**Which of the sheets that contain sulfur has the electron affinity we want**

We're looking through 9 sheets that contain sulfur for an electron affinity of 5.381 eV, with a tolerance of 0.060 eV. The electron affinity of each candidate is calculated with optB86b-vdW in VASP as we go. One thing to keep in mind is that the structures were relaxed beforehand with a different method, PBE+D3(BJ). Earlier calculations have the band gap for all the candidates, listed below.

| candidate | form | band gap (eV) |
|---|---|---|
| MgAu2SiS4 | 2 layers | 1.75 |
| SnS2 | 2 layers | 1.46 |
| PtSnSe2S2 | single layer | 1.19 |
| GaS | single layer | 2.53 |
| ZrHfS4 | 2 layers | 1.02 |
| MoSeS | single layer | 1.68 |
| HfS2 | 2 layers | 1.11 |
| WMoS4 | single layer | 1.80 |
| Mo2Se3S | 2 layers | 1.14 |

Because earlier results for sheets that contain sulfur show a larger band gap mostly paired with a smaller electron affinity, the band gap guides which candidate to try.

The search opens with Mo2Se3S, with an electron affinity of 4.417 eV. This undershoots. The search turns to ZrHfS4, whose band gap is smaller at 1.02 eV. The result is 5.452 eV. From a straight line through the last two results, we'd want a band gap around 1.03 eV. That points to HfS2 (1.11 eV), with a result of 5.343 eV. So the search ends at HfS2, with 5.343 eV, after three runs.